## Finding the pressure that gives HfTa3O8 (R-3) a chosen volume per atom

Our target is a volume per atom of 10.729 Å³ for HfTa3O8 (R-3), within 0.009 Å³. We vary the pressure and calculate each setting with PBEsol in VASP. We restrict the search to 0, 1.5, 3 and 4.5 GPa, since these are the only settings at which a run is possible.

We start with 0 GPa and obtain 10.789 Å³. The last value is too high, and pressure lowers the volume per atom. So we step to 3 GPa, where the calculation returns 10.672 Å³. The last two runs, joined by a straight line, put the target at about 1.5 GPa. We take 1.5 GPa as the nearest setting and find 10.730 Å³. That value lies close enough to the target, 10.729 Å³, and we stop after three runs.